### Which of the crystals that contain tantalum has the wanted density?

Using PBEsol calculations in VASP, one crystal at a time, we look among 10 crystals that contain tantalum for a density of 17.1 g/cm³, within 0.4 g/cm³. For each candidate we already know the mean atomic mass, as shown in the following table.

```
candidate         mean atomic mass (u)
LiScTaS4 (P2/m)                  51.58
LiTaO3 (P4/mbm)                  47.18
Ta2FeCuO7 (C2)                   53.93
CaTaVO6 (F-43m)                  40.88
MgTa (CsCl type)                102.63
Zr2TaC2N (P-3m1)                 66.90
Ta6W (Fmmm)                     181.36
TaNiH (Amm2)                     80.22
Mg4Ta2O9 (P-3)                   40.21
TaW2CN2 (P3m1)                   98.11
```

Earlier results give a useful hint here. For crystals that contain tantalum, a higher mean atomic mass mostly goes together with a higher density, so we can use the mean atomic mass of each candidate to guide the choice.

For Mg4Ta2O9, our first candidate, the result is 6.0 g/cm³. The value lies below the target, so the next candidate should have a higher mean atomic mass. We take Ta6W, with 181.36 u, and obtain 17.3 g/cm³. We have therefore found the crystal we were looking for, after two runs in total.